The task is to find, among 11 films that contain cadmium, one with a surface energy within 0.01 J/m² of 0.77 J/m². Each candidate requires a separate Stillinger-Weber calculation in LAMMPS.

For each candidate, the mean nearest-neighbour distance is available from earlier calculations. The values are these:

| candidate | crystal structure | film | mean nearest-neighbour distance (Å) |
|---|---|---|---|
| Cd2HgSeS2(11-20) | P3m1 | 8.4 Å | 2.5424 |
| CdSe(10-10) | wurtzite | 15.2 Å | 2.6194 |
| ZnCdTe2(11-20) | R3m | 9.0 Å | 2.6811 |
| Cd3SeS2(110) | Cmc2_1 | 12.6 Å | 2.5436 |
| Cd3Te2Se(010) | Imm2 | 6.9 Å | 2.6893 |
| ZnCdTeSe(11-20) | R3m | 10.9 Å | 2.5464 |
| Cd2HgSe2S(100) | Imm2 | 8.5 Å | 2.5751 |
| CdHgS2(100) | Pmn2_1 | 8.3 Å | 2.5292 |
| Cd5HgS6(010) | Cm | 12.6 Å | 2.5270 |
| CdZnS2(11-20) | P3m1 | 7.9 Å | 2.3849 |
| ZnCdHgS3(11-20) | P3m1 | 8.0 Å | 2.4329 |

For films that contain cadmium, earlier results indicate that the surface energy is mostly lower where the mean nearest-neighbour distance is larger. The search uses this as a guide.

ZnCdHgS3(11-20) is calculated first. Its surface energy is 0.88 J/m².

Since the value lies above the target, CdHgS2(100) is chosen for its larger mean nearest-neighbour distance of 2.5292 Å. It yields 0.79 J/m².

A linear estimate gives about 2.5506 Å for the mean nearest-neighbour distance required. Among the candidates not yet calculated, ZnCdTeSe(11-20) is closest at 2.5464 Å. Its result is 0.75 J/m².

Too low. Next: Cd2HgSeS2(11-20), with a smaller mean nearest-neighbour distance (2.5424 Å). Result: 0.78 J/m².

This crystal is the one sought, and the search ends after four runs.